Share of Cl replaced by Br as a control on the volume per atom of LiCl (rock salt)

Using PBE in Quantum ESPRESSO, we searched for the share of Cl replaced by Br giving a volume per atom of 16.989 Å³ for LiCl (rock salt), to within 0.200 Å³. The available runs covered 0, 25, 50, 75 and 100 % and no other settings.

At 25 %, the first result was 18.087 Å³. The result exceeded the target. To find the direction, a second run followed at 0 %, which gave 17.063 Å³. That result lay close enough to the target of 16.989 Å³, so no further runs were made.